Screening crystals of three elements for a target formation energy

This search goes through 13 crystals of three elements, calculating the formation energy of each in turn with PBE in Quantum ESPRESSO 7.5, until one reaches -2.5250 eV/atom within 0.0900 eV/atom. From earlier calculations, each candidate has a known mean nearest-neighbour distance:

```
candidate          mean nearest-neighbour distance (Å)
Sr3CrN3 (P6_3/m)                                  2.13
K3NaTe2 (P-4m2)                                   3.45
ScAlAs2 (R-3m)                                    2.67
LiTaO3 (Cmcm)                                     1.92
Ti3NbN4 (P4/mmm)                                  2.12
ScAl3N4 (Cm)                                      1.93
InAlSb2 (Cm)                                      2.86
BaYAs (I4/mmm)                                    2.96
Ba3Ru2O7 (I4/mmm)                                 2.21
TiNiGe (Pnma)                                     2.46
Cd2AsCl (P3m1)                                    2.65
HfSi3O8 (C2)                                      1.65
GaBiO3 (R-3c)                                     2.08
```

Guiding the choice is a trend from earlier results for crystals of three elements: those with a larger mean nearest-neighbour distance mostly have a higher formation energy.

The first candidate is InAlSb2, and its formation energy comes out as 0.0433 eV/atom. Above target, so the search moves to a smaller mean nearest-neighbour distance: HfSi3O8 at 1.65 Å gives -2.9072 eV/atom. From the last two results, a straight line points to a mean nearest-neighbour distance near 1.81 Å. Running LiTaO3, at 1.92 Å, gives -2.5670 eV/atom. That matches the target of -2.5250 eV/atom, so this is the crystal the search was looking for. Total: three runs.